Calculations with Quantum ESPRESSO, using PBEsol, are employed to determine the biaxial strain in the (010) plane at which the strain normal to the plane of ZrTiSi4 (C2/m) equals −0.639 % to within 0.070 %. Calculations are, however, available only at -1, -0.5, +0.5 and +1 %, so the answer must be drawn from these settings alone.

Starting at −0.5 %, one obtains 0.341 %.

Because a crystal that is stretched in a plane usually gets thinner across it, a value that is too high indicates which side of the range to explore. The next run, at +0.5 %, yields −0.332 %.

A linear estimate from the last two points places the target near +0.96 %, so the next run is at +1 %, the closest setting available. It gives −0.676 %.

The target of −0.639 % is thereby met to within the tolerance, and the search stops here.